The aim of this numerical experiment is to find the biaxial strain in the (100) plane at which the density of TiTaN (P4/nmm) reaches 10.52 g/cm³, within 0.01 g/cm³, using PET-OMat-S calculations in UPET 0.3.1. Within the present set of calculations, the setting can take only the values -1, -0.5, 0, +0.5 and +1 %, and values in between are not accessible.

At -0.5 %, the starting point of the search, the result is 10.47 g/cm³. As the current result is too low and stretching a crystal usually lowers its density, the search continues on the side this indicates, with -1 %. That run gives 10.51 g/cm³. With this value inside the tolerance, the search is complete after two runs.